Using PBE in VASP, we calculate the longitudinal speed of sound of 10 crystals that contain sulfur one after the other until one reaches 2.9 km/s within 0.1 km/s.

The starting point is the mean nearest-neighbour distance of each candidate, which earlier calculations supply as follows.

<table>
<tr><th>candidate</th><th>structure</th><th>mean nearest-neighbour distance (Å)</th></tr>
<tr><td>TiPbSO2</td><td>P4/mmm</td><td>2.25</td></tr>
<tr><td>ZnCd2SeS2</td><td>P3m1</td><td>2.51</td></tr>
<tr><td>PbS</td><td>NiAs type</td><td>3.01</td></tr>
<tr><td>CdHg4S5</td><td>I-4m2</td><td>2.59</td></tr>
<tr><td>ZnCdHgS3</td><td>P3m1</td><td>2.47</td></tr>
<tr><td>CsS2O6</td><td>R-3m</td><td>1.85</td></tr>
<tr><td>Rb8SeS3</td><td>Pm-3m</td><td>3.41</td></tr>
<tr><td>Be3HgSeS3</td><td>P3m1</td><td>2.19</td></tr>
<tr><td>Mg4CdS5</td><td>R3m</td><td>2.47</td></tr>
<tr><td>PtSn3S8</td><td>R-3m</td><td>2.49</td></tr>
</table>

The choice of the next candidate follows a trend seen in earlier results for crystals that contain sulfur: a larger mean nearest-neighbour distance mostly comes with a lower longitudinal speed of sound.

We take TiPbSO2 first and obtain a longitudinal speed of sound of 5.5 km/s. Too high a value calls for a larger mean nearest-neighbour distance. With 3.01 Å, PbS fits, and its calculation yields 3.5 km/s. Drawing a straight line through the two latest results, we expect the target at a mean nearest-neighbour distance of roughly 3.24 Å. Rb8SeS3, with 3.41 Å, lies nearest among the rest. It yields 2.9 km/s. Here the result agrees with the target of 2.9 km/s, which identifies this crystal as the one sought.